For Sc2AlGaO6 (P-6m2), the strain along [11-20] under uniaxial stress is varied until the volume per atom reaches 10.584 Å³ within 0.009 Å³. Each run is a PBEsol calculation in VASP 6.6.1. At present, the runs are limited to -2.4, -1.2, 0, +1.2 and +2.4 %.

First, at 0 %: 10.672 Å³. The value so far is too high. Since stretching a crystal usually gives it more volume, the next run uses -1.2 %, which gives 10.627 Å³. Drawing a straight line through the last two results puts the target near -2.3 %. The closest setting on offer, -2.4 %, gives 10.580 Å³. With 10.580 Å³ at -2.4 %, the target of 10.584 Å³ is met, and the search ends after three runs.